Goal: find which of 11 crystals of space group P2_13 has a mean nearest-neighbour distance of 2.294 Å, within 0.010 Å. The mean nearest-neighbour distance is calculated for one candidate at a time with PET-OMat-S in UPET 0.3.1. The table gives the mean atomic mass of each candidate, known in advance.

| candidate | mean atomic mass (u) |
|---|---|
| WGe | 128.2 |
| BaPtSi | 120.2 |
| NiGe | 65.7 |
| RuGe | 86.8 |
| AlNi | 42.8 |
| NbGe | 82.8 |
| AuSnSb | 145.8 |
| VGe | 61.8 |
| TaGe | 126.8 |
| MnSi | 41.5 |
| PdSbSe | 102.4 |

In crystals of space group P2_13, mean atomic mass is a useful guide, since earlier results mostly pair a higher mean atomic mass with a larger mean nearest-neighbour distance.

The search begins with WGe, whose mean nearest-neighbour distance is 2.518 Å. The value lies above the target. A lower mean atomic mass is called for, and NiGe, at 65.7 u, gives 2.464 Å. Since the value is too high, MnSi is tried next for its lower mean atomic mass of 41.5 u. It gives 2.290 Å. That matches the target of 2.294 Å within the tolerance. Search done after three runs.